For BN (P6_3/mmc), I determine with GFN1-xTB calculations in tblite 0.8.0 the strain along [11-20] under uniaxial stress at which the volume per atom comes to 9.27 Å³ within 0.01 Å³. I could only run calculations at -2.4, -1.2, 0, +1.2 and +2.4 %, so the answer is restricted to these settings.

My first run, at 0 %, gives 9.19 Å³. At this point my result was too low. It is known that stretching a crystal usually gives it more volume, so the next setting I chose was +2.4 %, and it yielded 9.34 Å³.

Drawing a straight line through the two most recent results, I place the target at about +1.3 %. The calculation at +1.2 %, the closest setting available, yields 9.27 Å³. The result agrees with 9.27 Å³ within the tolerance, which concluded the search. In total I made three runs.